Among 10 crystals of four elements, we search for one whose elastic constant C12 is 126 GPa within 4 GPa. The candidates are calculated one by one with CHGNet 0.3.0+D3(BJ), using the chgnet package.

We start from results that are already available. Earlier calculations give the following values of volume per atom for the candidates.

```
candidate,structure,volume per atom (Å³)
RbKMnF4,I4mm,17.44
MgZnSeS,P3m1,22.56
Sc3Al3WO12,R3,10.35
Li2TaAsO6,R3,10.28
CsKMnF4,I4mm,18.45
Li2TaSbO6,R3,11.13
KMnTlF4,I4mm,17.21
ZnCdSeS,P3m1,23.89
ZnHgSeS,P3m1,24.21
Sc3In3WO12,R3,12.01
```

In crystals of four elements, as earlier results show, the elastic constant C12 mostly decreases as the volume per atom becomes larger. This served as our guide in the search.

Our first candidate, Sc3Al3WO12, gives an elastic constant C12 of 141 GPa. Too high, so we move to a larger volume per atom. The candidate Sc3In3WO12 has 12.01 Å³ and gives 128 GPa. That matches the target of 126 GPa, and the search stops after two runs.